Here the task is to pick, out of 12 crystals that contain silicon, one whose volume per atom is 26.1 Å³, within 1.0 Å³. Each candidate is run separately with PBE in VASP.

Already known for every crystal is the mean atomic mass, given in the table below.

| candidate | structure | mean atomic mass (u) |
|---|---|---|
| HfBe2Si2 | P4/mmm | 50.5 |
| K2SiB2 | Immm | 25.6 |
| Ti5Si2Te | F-43m | 52.9 |
| BaGaSiCl | Pmmm | 67.6 |
| Sc2SiF2 | P6_3/mmc | 31.2 |
| Si6Sn | F-43m | 41.0 |
| SiC | I4/mmm | 20.0 |
| SiB4C | P6/mmm | 13.9 |
| Mo3Si | P-6m2 | 79.0 |
| Al3Si2I | R-3m | 44.0 |
| SiO2 | P6_3/mmc | 20.0 |
| Ti2Si | cubic Laves | 41.3 |

The choice is guided by a trend seen in earlier results for crystals that contain silicon: a higher mean atomic mass mostly goes with a larger volume per atom.

First up is Ti5Si2Te, which gives 34.0 Å³.

That is too high, so a crystal with a lower mean atomic mass comes next: Si6Sn, whose mean atomic mass is 41.0 u. It gives 22.2 Å³.

From a linear estimate, the target should be near a mean atomic mass of 44.9 u. Among the remaining crystals, Al3Si2I (44.0 u) is closest and gives 22.4 Å³.

The value falls short, so the choice falls on HfBe2Si2, which has a higher mean atomic mass of 50.5 u. It gives 25.4 Å³.

With that, the search is over, since this crystal meets the target within tolerance.